Matching a target entropy at 298 K within crystals of space group Pm-3m

The task is to find, among 8 crystals of space group Pm-3m, one with an entropy at 298 K of 17.54 J/(K·mol of atoms), to within 0.40 J/(K·mol of atoms). Each candidate needs its own r2SCAN calculation in VASP 6.6.1.

Previous calculations supply the volume per atom of all candidates, listed below.

```
candidate  volume per atom (Å³)
TiAl3N4                     8.7
Sc3AlO                     16.8
Ni3IrSi8                   13.5
TiGa3N4                     9.7
Sc3InO                     17.5
NiPt3Si8                   15.3
CaPb3F8                    16.3
Sc3GaO                     16.4
```

Earlier results for crystals of space group Pm-3m show that a larger volume per atom mostly goes with a higher entropy at 298 K. We use this to choose the next candidate.

The search begins with Sc3InO. The calculation yields an entropy at 298 K of 27.75 J/(K·mol of atoms). The result lies above the target. You move to a smaller volume per atom and pick TiGa3N4 (9.7 Å³), which yields 19.51 J/(K·mol of atoms). Since the value exceeds the target, TiAl3N4 comes next, with a smaller volume per atom of 8.7 Å³. It gives 11.65 J/(K·mol of atoms). The search ends here without a match. The results so far and the rule that guides the search place the volume per atom of the wanted crystal between 8.7 Å³ and 9.7 Å³, but none of the untried candidates lies in that range. The closest result is that of TiGa3N4, at 19.51 J/(K·mol of atoms).